Among 13 crystals of space group Cm that contain phosphorus, we look for one whose density is 3.063 g/cm³, to within 0.060 g/cm³. Each candidate is calculated in turn with GFN1-xTB, using tblite. What we know in advance is the mean atomic mass of each candidate, shown in the table below.

```
candidate,mean atomic mass (u)
Al5Ga3As7P,56.22
In4SbAsP2,89.74
Al6As5P,47.29
Al2GaP3,36.10
Al5BP6,27.63
Al4Ga2AsP5,39.76
Al7As3P4,38.40
AlGa3As2P2,55.99
Al2Ga2SbAsP2,56.51
Al4As3P,45.46
Al4As2PN,37.84
Al2In4SbP5,65.82
Al4SbP3,40.33
```

For crystals of space group Cm that contain phosphorus, previous results indicate that the mean atomic mass and the density tend to rise together, those with a higher mean atomic mass mostly having a higher density. We use this to pick candidates.

We begin with In4SbAsP2 and obtain 5.208 g/cm³. Too high. Following the rule of thumb, we choose Al4As3P, whose mean atomic mass of 45.46 u is lower, and find 3.504 g/cm³. A straight line through the last two results puts the target at a mean atomic mass of about 34.00 u. Of the remaining candidates, Al2GaP3 comes nearest, at 36.10 u, and it gives 2.756 g/cm³. A straight line through the last two points meets the target at a mean atomic mass of about 39.94 u. The nearest candidate left, Al4Ga2AsP5 with 39.76 u, gives 3.029 g/cm³. With this, the crystal that matches the target of 3.063 g/cm³ has been found.